Aim: find the share of P replaced by As at which Be2SiGeP4 (I-4) has a Poisson's ratio of 0.275, within 0.001. The runs use MACE-MPA-0+D3(BJ) in MACE. The set-up allows 0, 25, 50, 75 and 100 % only, so any answer has to come from one of these.

The first run, at 100 %, gives 0.287.

As the opening run used the end-most setting and the result was too high, the search can only go one way from here. 75 % gave 0.284.

On a straight line through the last two results, the target would lie at about 0 %. The nearest setting to hand is 0 %. It gives 0.270.

Drawing a straight line through the last two points puts the target near 27 %. We run the nearest available setting, 25 %, and get 0.275.

That is within the tolerance of the target, so the search stops here after four runs.